The question for GeO2 (rutile) is at which biaxial strain in the (001) plane its minimum direct gap reaches 3.65 eV, within 0.02 eV. I am answering it with HSE06@PBE calculations in GPAW. For the structures I used geometries previously relaxed with PBEsol. Runs are possible only at -2, -1, 0, +1 and +2 %, so the answer has to come from these settings.

At 0 % I get 3.40 eV. The result lies below the target. To find out which way to go, I added a run at −2 %, with a result of 3.64 eV. With that, the target of 3.65 eV is met within the tolerance, after two runs in total.